Which of 13 crystals that contain magnesium has a maximum zone-centre phonon frequency without LO shift of 776 cm⁻¹, within 50 cm⁻¹? The maximum zone-centre phonon frequency without LO shift is calculated for one candidate at a time with PBEsol in VASP 6.6.1.

Candidates and their volume per atom, from prior calculations:

```
candidate,structure,volume per atom (Å³)
MgTe,P4_2/mnm,34.9
MgCN2,I-42d,13.8
Mg3ZnTe4,P-43m,32.0
MgCdHgTe3,Imm2,34.1
MgZr,R-3m,21.7
CaMg2Sb2,P-3m1,27.9
MgGePN,P3m1,16.7
MgSn2S3,Immm,21.9
MgPbN2,R-3m,12.4
MgZrTlIr,F-43m,18.0
MgTiO3,P4mm,12.2
Na2MgC2O6,R-3,10.4
MgZn2Cd3S6,P3m1,22.5
```

Trend from earlier results, limited to crystals that contain magnesium: larger volume per atom, mostly lower maximum zone-centre phonon frequency without LO shift. Candidates are picked accordingly.

1. For MgCdHgTe3, the first candidate, the maximum zone-centre phonon frequency without LO shift comes out as 257 cm⁻¹.
2. This is too low, so the next candidate has a smaller volume per atom: CaMg2Sb2, with 27.9 Å³. It gives 244 cm⁻¹.
3. Contrary to the rule of thumb, CaMg2Sb2 is further from the target than the previous candidate. The volume per atom is not the only factor. Since the value is below the target, a candidate with a smaller volume per atom follows: MgSn2S3, at 21.9 Å³. Result: 246 cm⁻¹.
4. To bring the value up, MgPbN2 is taken next, with a smaller volume per atom of 12.4 Å³. It gives 503 cm⁻¹.
5. Too low. The next choice is Na2MgC2O6, whose volume per atom is smaller at 10.4 Å³. It yields 1438 cm⁻¹.
6. A straight line through the last two results puts the target at a volume per atom of about 11.8 Å³. Of the remaining candidates, MgTiO3 comes nearest, with 12.2 Å³. It gives 809 cm⁻¹.

This is the crystal sought, and the search ends.